For BaSr (Cmmm), we look for the thickness of a film with (010) faces that brings the density of states near the Fermi level to 1.164 states/eV per atom, allowing a tolerance of 0.006 states/eV per atom. Each run is a calculation with revPBE+D3(BJ) in CP2K. For the structures themselves we relied on a previous relaxation with PBEsol. The calculations are limited to a fixed set of settings, namely 6.7, 10.1, 13.4 and 16.8 Å, and no values in between are available.

At 13.4 Å, the starting point, the result is 1.175 states/eV per atom. We are too high, but one run does not show which direction lowers the value. A second run at 16.8 Å gives 1.161 states/eV per atom. The run at 16.8 Å gives 1.161 states/eV per atom, close enough to 1.164 states/eV per atom, and the search ends after two runs.